Finding a crystal with a chosen electron affinity among films that contain lithium

Consider 8 films that contain lithium. Using PBE0@PBE in GPAW, we calculate the electron affinity candidate by candidate until one reaches 1.03 eV within 0.01 eV. The calculations were done on structures relaxed beforehand with a separate method, r2SCAN. For each candidate, the band gap has been calculated before, and we gather these values in the table below.

| candidate | crystal structure | film | band gap (eV) |
|---|---|---|---|
| LiSi2N3(110) | Cmc2_1 | 9.2 Å | 5.675 |
| Li3ICl2(110) | I4/mmm | 8.2 Å | 6.585 |
| LiH(001) | rock salt | 22.1 Å | 3.892 |
| Li5AlO4(010) | Pmmn | 12.8 Å | 5.386 |
| Li2SiO3(110) | Cmc2_1 | 9.3 Å | 6.531 |
| Li2CN2(100) | I4/mmm | 3.7 Å | 5.184 |
| Ba2Li2CS(11-20) | P-6m2 | 8.3 Å | 1.005 |
| Li4HN(001) | I4_1/a | 12.3 Å | 2.581 |

Earlier results for films that contain lithium show that band gap and electron affinity mostly move in opposite directions, so that a larger band gap tends to go with a smaller value of electron affinity. We use this to guide the choice among the candidates.

The search opens with Li2SiO3(110), whose electron affinity is 0.86 eV.

Since the result is too low, we choose LiSi2N3(110), whose band gap of 5.675 eV is smaller. The calculation gives 1.03 eV.

The result meets the condition, so this is the crystal sought, found after two runs.